**Finding a target maximum zone-centre phonon frequency without LO shift among crystals that contain germanium**

The task is to find, among 11 crystals that contain germanium, one with a maximum zone-centre phonon frequency without LO shift of 384.11 cm⁻¹, within 30.00 cm⁻¹. Candidates are calculated one by one with PBEsol in the unnamed code. The mean atomic mass is known for all of them. It is listed below.

```
candidate             mean atomic mass (u)
Zr2SiGeO8 (I-4)                       34.3
Si2GeSnO8 (C2)                        31.3
Ge3SeS2 (Immm)                        60.2
SiGe3O8 (Pmmm)                        31.2
Ge3Se4O2 (P1)                         62.9
SiGe (I-4m2)                          50.4
ZrTiGe (P-62m)                        70.6
GeSnO4 (P6_3mc)                       42.6
TiGeO3 (P4mm)                         33.7
Si3Ge2PbC2 (P3m1)                     57.6
Sc2FeGe2Sn4 (I4/mmm)                  85.1
```

Earlier data on crystals that contain germanium help here. Those with a higher mean atomic mass tend to have a lower maximum zone-centre phonon frequency without LO shift. So the mean atomic mass points to the next candidate.

For Ge3SeS2, the first candidate, the calculation gives 211.74 cm⁻¹. The value falls short. The choice moves to a lower mean atomic mass: SiGe, at 50.4 u. It gives 258.70 cm⁻¹. The last result is too low. So a crystal with a lower mean atomic mass is next: GeSnO4, with 42.6 u. It gives 1018.88 cm⁻¹. After three runs, no crystal was found. The wanted crystal should have a mean atomic mass from 42.6 u to 50.4 u. This follows from the results and from the rule that guided the search. None of the remaining candidates falls in that window. The nearest value came from SiGe: 258.70 cm⁻¹.